We sought the biaxial strain in the (10-10) plane at which the minimum optical phonon frequency of ScInN2 (R-3m) reaches 130.03 cm⁻¹, within 1.00 cm⁻¹, using PBE calculations in Quantum ESPRESSO. Within this study, runs can be made at -2, -1, 0, +1 and +2 % and at no other setting.

A first calculation at 0 % results in 124.11 cm⁻¹. This is too low. Since one run does not show which direction to take, a second run was made at +1 %, giving 112.35 cm⁻¹. On the other side, at −1 %, the next calculation gives 127.19 cm⁻¹, the previous step having gone the wrong way. That step was correct in direction but too short. At −2 %, further on, the result is 130.29 cm⁻¹. The result agrees with the target of 130.03 cm⁻¹ within the tolerance, so the search stopped here.